At which strain along [0001] under uniaxial stress does the volume per atom of Sc4ZnGa2Ru (R-3m) come to 17.374 Å³, within 0.010 Å³? We find out with PET-OMAD-S in UPET 0.3.1. We can run the calculation only at -2.25, -1.5, -0.75 and 0 %.

We start at −2.25 %. The result is 17.224 Å³. Here stretching a crystal usually gives it more volume. Our result is too low, so −1.5 % is the sensible next step. It yields 17.303 Å³. Fit a straight line to the last two points. It predicts the target at about −0.83 %. At −0.75 %, the nearest setting, we obtain 17.381 Å³. This lies within the tolerance of the target, so the search ends.